## Identification of a crystal with a specified elastic constant C11 among crystals that contain germanium

A crystal with an elastic constant C11 of 87 GPa, within a tolerance of 6 GPa, is sought among 9 crystals that contain germanium. Calculations are performed one crystal at a time, with SevenNet-l3i5 in SevenNet 0.13.0.

The following values of formation energy were taken from earlier calculations on the candidates.

```
candidate   structure  formation energy (eV/atom)
CuAu2Ge3        P-3m1                      0.0367
SrGa2Ge2O8        P-3                     −2.0016
Ge4Sn5Pb          R3m                      0.0689
Ge2TeS3          R-3m                     −0.0979
HfNi2PdGe2       P4mm                     −0.5620
Ge7C            P-43m                      0.2768
Mg2ZnGeO4        P4mm                     −1.8236
Ni8Si7Ge           R3                     −0.4044
TiPd4Ge         P-6m2                     −0.5549
```

The choice of candidates is guided by earlier results for crystals that contain germanium, in which a higher formation energy mostly goes with a lower elastic constant C11.

Starting with Ni8Si7Ge, a value of 227 GPa was obtained.

To bring the value down, the search moved to a higher formation energy: Ge7C, with 0.2768 eV/atom, gave 82 GPa.

This crystal reproduces 87 GPa within the tolerance and is therefore the one that was looked for.